It is to be determined at which biaxial strain in the (001) plane the volume per atom of TiVCo2Si2 (Pmn2_1) reaches 12.23 Å³, within 0.02 Å³. This is answered by calculations with PET-MAD-S 1.6 in UPET. Calculations can be performed only at -1.5, -0.75, 0, +0.75 and +1.5 %.

The initial setting is +1.5 %, for which the calculation gives 12.45 Å³. So far the result is too high. It is known that stretching a crystal usually gives it more volume. The search is therefore moved to 0 %, and 12.22 Å³ is obtained. With this result inside the tolerance, the search is complete after two runs.